## Looking through crystals of space group R3m that contain nitrogen for a given elastic constant C11

Among 14 crystals of space group R3m that contain nitrogen, which one has an elastic constant C11 of 292 GPa to within 10 GPa? We calculate the elastic constant C11 with PET-MAD-S 1.6 in UPET, taking one candidate at a time. The following table gives the formation energy for each candidate. All values come from earlier calculations.

```
candidate	formation energy (eV/atom)
InAlN2	-0.7595
Ga3InSb2N2	0.1070
In4Sb2PN	0.0117
Al4AsP2N	-0.6396
ZnGeN2	-0.1874
GaBAsN	-0.3458
In5Sb3PN	-0.0060
Al5P3N2	-0.7386
HfTi4CN4	-1.8076
Ca2AuN	-0.8870
In4P3N	-0.1856
BaHfNCl	-1.4719
CdSnN2	0.2489
HfMoCN	-0.8976
```

The search is guided by a trend seen in earlier results for crystals of space group R3m that contain nitrogen, namely that those with a higher formation energy mostly have a lower elastic constant C11.

The first candidate is In4Sb2PN. Its elastic constant C11 is 74 GPa. To raise the value, the next candidate is HfMoCN, with a lower formation energy, namely -0.8976 eV/atom. Its result is 424 GPa. The linear estimate from the last two results is a formation energy of about -0.5547 eV/atom. Among the remaining crystals, Al4AsP2N, with -0.6396 eV/atom, is nearest, and its value is 144 GPa. Drawing a straight line through the last two results, we expect the target near a formation energy of -0.7760 eV/atom. The closest remaining candidate is InAlN2 (-0.7595 eV/atom), which yields 297 GPa. This is close enough to the target of 292 GPa, so this is the crystal we set out to find.